Finding the biaxial strain in the (001) plane that gives BaFe2PbO6 (P4/mmm) a target maximum atomic spin moment

At which biaxial strain in the (001) plane does the maximum atomic spin moment of BaFe2PbO6 (P4/mmm) come to 2.79 μB, within 0.01 μB? Calculations with PBEsol in VASP answer the question. A run is possible at -2.4, -1.6, -0.8 and 0 %, and at no setting in between or beyond.

Starting at 0 %, the calculation gives 2.87 μB.

A value that is too high at the outermost setting leaves only one direction open. The search therefore tries −0.8 % next and obtains 2.85 μB.

That step points the right way but falls short, so we go further, to −1.6 %, which yields 2.79 μB.

That meets the target: at −1.6 %, the result is 2.79 μB.

The table below gives each run in the sequence in which it took place.

| strain (%) | max. spin moment of an atom (μB) |
|---|---|
| 0 | 2.87 |
| −0.8 | 2.85 |
| −1.6 | 2.79 |